The search concerns 14 crystals that contain gallium, of which one with a formation energy of −0.9600 eV/atom (within 0.0400 eV/atom) is wanted. Each formation energy is calculated separately with LDA in VASP. Earlier calculations give the following values of the volume per atom for the candidates.

```
candidate           volume per atom (Å³)
Y2ScAlGaIn3N8 (Cm)                  11.7
RbGaCuN2 (P-4m2)                    16.6
Ga4SbP3 (P-43m)                     21.5
Ga3AsP2 (Imm2)                      20.4
Ga2SbP (R-3m)                       19.3
Ga2TeSe (P-3m1)                     26.2
ScGaN2 (C2/m)                       10.1
Sc2Ga2InN5 (R-3m)                   10.5
AlGa2AsP4 (P-4m2)                   20.8
AlGa4P5 (R3m)                       19.7
Nb3AlGa2N8 (Pm)                     13.9
Ga4InP5 (R3m)                       20.6
Ga2InP3 (Imm2)                      21.2
Ga3AlAs4 (Cm)                       22.2
```

The choice is guided by earlier results for crystals that contain gallium, in which those with a larger volume per atom mostly have a higher formation energy.

The first candidate is AlGa4P5, for which a formation energy of −0.4526 eV/atom is obtained.

As the value is too high, Nb3AlGa2N8 is calculated next, its volume per atom being smaller at 13.9 Å³. The result is −0.9483 eV/atom.

With −0.9483 eV/atom, Nb3AlGa2N8 lies within the tolerance, and the search is completed after two runs.